The question is which pressure brings the band gap of Ba2ZrTiO6 (Fm-3m) to 2.942 eV, within 0.010 eV. Calculations with r2SCAN in Quantum ESPRESSO answer it. The structures were relaxed beforehand with PBE. The available settings are 0, 5, 10 and 20 GPa. No others can be run.

First setting: 0 GPa. Result: 2.851 eV.

The first setting lay at the edge of the range. The resulting value was too low. The search could only continue in one direction. It continued with 10 GPa. The value there is 3.020 eV.

A straight line through the last two runs reaches the target near 5.4 GPa. The nearest available setting is 5 GPa. It gives 2.941 eV.

The value falls inside the tolerance. The search took three runs in all.

All runs appear below in the order in which they were made.

| pressure (GPa) | band gap (eV) |
|---|---|
| 0 | 2.851 |
| 10 | 3.020 |
| 5 | 2.941 |